Matching a wanted density among crystals that contain iridium

Our goal is a crystal with a density of 12.8 g/cm³, within 0.2 g/cm³, among 13 crystals that contain iridium. With revPBE in SIESTA, we calculate one candidate at a time until we find one. For each candidate we already know the mean atomic mass, as listed below.

```
candidate	structure	mean atomic mass (u)
Al2Ni2CuIr	P-4m2	71.19
PdIr3Si3Ge	Pm	105.00
Al8Cu6IrRu	Cmmm	55.65
NiIrRuSi6	Imm2	57.83
Co9Rh2Ir	P-62m	77.37
Ir4Si3Ge	Pm	115.72
TaIrO4	Cmmm	72.86
Co9RhIr2	P-62m	84.81
IrO2	rutile	74.74
Ni2Cu2Ir	R-3m	87.34
IrSn2	fluorite	143.21
Ni7IrSi4	P-3m1	59.62
Al2Ir	P4/mmm	82.06
```

We can guide the search with a trend seen in earlier results for crystals that contain iridium: where the mean atomic mass is higher, the density is mostly higher as well.

The first candidate is Al8Cu6IrRu, and the calculation gives 6.8 g/cm³. The result lies below the target. Following the rule of thumb, we pick a crystal whose mean atomic mass is higher, namely Ir4Si3Ge (115.72 u), and obtain 12.8 g/cm³. This matches the target of 12.8 g/cm³, so the search stops after two runs.